Which thickness of a film with (100) faces gives VO2 (P4_2/mnm) the wanted work function

This search looks for the thickness of a film with (100) faces at which the work function of VO2 (P4_2/mnm) comes to 5.631 eV, within 0.003 eV, using PBE in SIESTA 5.4.2. For this question, the workflow performs runs at 4.6, 6.9, 9.2 and 11.5 Å and at no intermediate setting.

The first run, at 6.9 Å, gives 5.624 eV.

Too low, and with only one run the right direction is unclear, so we probe 11.5 Å, which returns 5.652 eV.

The next run goes to 9.2 Å, inside the interval from 6.9 Å to 11.5 Å that contains the target. It returns 5.631 eV.

The result matches the target of 5.631 eV within the tolerance, and the search stops after three runs.